One candidate at a time, PET-OMAD-S calculations in UPET give the shear modulus of 13 crystals that contain gallium, until one reaches 100.2 GPa within 4.0 GPa. Earlier calculations provide the formation energies below for the candidates.

```
candidate       structure  formation energy (eV/atom)
Ga4SbP2N            P-4m2                       −0.18
ScGaInN3            P-3m1                       −0.67
Sc3GaInN5              Cm                       −1.22
Al5Ga2InN8             Cm                       −1.06
SrGa2Au3           P6/mmm                       −0.48
Sc2AlGaN4          P4/mmm                       −1.31
Al3Ga2BP6            P3m1                       −0.34
SrGa3Pt              I4mm                       −0.69
NbGaTe2             P-3m1                       −0.20
AlGa3Sb2P2           Pmm2                       −0.22
Al3Ga5InSb3As6       P31m                       −0.24
Al2Ga3As2P3            Cm                       −0.41
Al2GaN3              P3m1                       −1.18
```

In crystals that contain gallium, earlier results link a higher formation energy mostly to a lower shear modulus. This trend guides which candidate comes next.

The shear modulus of Al3Ga2BP6, the first candidate, comes out as 44.3 GPa.

The value is below the target. A candidate with a lower formation energy, SrGa3Pt at −0.69 eV/atom, gives 28.5 GPa.

The result for SrGa3Pt runs against the rule of thumb and away from the target, showing that more than the formation energy counts. The search goes on. To raise the result, Sc3GaInN5 is chosen for its lower formation energy of −1.22 eV/atom. It gives 116.0 GPa.

The last two results, joined by a straight line, point to a formation energy of about −1.12 eV/atom. The nearest candidate left is Al2GaN3 (−1.18 eV/atom), which gives 109.3 GPa.

This is too high, so a crystal with a higher formation energy is next: Al5Ga2InN8, at −1.06 eV/atom. It gives 98.4 GPa.

The result is within tolerance, and the search ends with this crystal after five runs.